# Si2GeSn (P31m): finding the share of Ge replaced by C that gives a wanted density

The question is which share of Ge replaced by C gives Si2GeSn (P31m) a density of 4.51 g/cm³, within 0.01 g/cm³. It was answered by calculations with PET-MAD-S 1.6 in UPET 0.3.1. Bear in mind that we can only look at 0, 33.3, 66.7 and 100 %, since those are the settings for which runs can be done here.

Starting from 0 %, the first result is 4.25 g/cm³.

The first run sat at one end of the available settings and its value came out too low. That leaves only the settings on one side, so the next run uses 33.3 %, which gives 4.37 g/cm³.

A straight-line estimate through the last two runs lands at about 72 %. Since 66.7 % is the nearest available setting, that was run next, giving 4.48 g/cm³.

That moved toward the target without reaching it. Going further, to 100 %, gives 4.51 g/cm³.

That meets the target within the tolerance, which ends the search after four runs.